Aim: the pressure that brings the volume per atom of ZrO2 (P4_2/nmc) to 11.20 Å³, within 0.06 Å³. Method: PBE in the unnamed code. I can run the calculations only at the following settings: -2, -1, 0, 2.1, 4.5, 9, 15 and 30 GPa.

At 2.1 GPa, the first calculation yields 11.40 Å³. The last run left the value too high. Given that pressure lowers the volume per atom, the next setting should be 9 GPa. With it I get 10.99 Å³. Drawing a straight line through the last two runs puts the target at roughly 5.5 GPa. I take 4.5 GPa, the nearest available, and get 11.24 Å³. This is close enough to 11.20 Å³, so no further run is needed.